The aim here is to find the biaxial strain in the (001) plane at which the minimum direct gap of HfTiSi2O8 (I-4m2) reaches 2.541 eV, to within 0.020 eV. This was done with calculations using PBEsol in Quantum ESPRESSO. Before these calculations, the structures were relaxed using a different method, PBE. Because the available runs cover just -2.4, -1.2, 0, +1.2 and +2.4 %, the question can only be answered to the resolution of these settings.

I started at -1.2 %, which gives 2.751 eV.

As the value is too high and the right direction is not yet known, the next run was at +1.2 %. It gives 2.533 eV.

Since this is within the tolerance, the search stopped at this point, having taken two runs.

An interpolation between the runs suggests that exactly 2.541 eV corresponds to about +1.11 %.